Finding the biaxial strain in the (001) plane that gives Ga3AlN4 (P-43m) the mean nearest-neighbour distance we want

We want to find the biaxial strain in the (001) plane at which Ga3AlN4 (P-43m) has a mean nearest-neighbour distance of 1.9036 Å, give or take 0.0007 Å. To get there, we run PET-MAD-S 1.6+D3(BJ) in UPET. We can only run it at -0.8, 0, +0.8 and +1.6 %, so those are the settings to pick from.

Our first run is at 0 %, and it comes out at 1.9081 Å. The value so far is too high, and we know that stretching a crystal usually moves its atoms apart. That points us to −0.8 %, which gives 1.9034 Å. So we're within the tolerance, and that ends the search.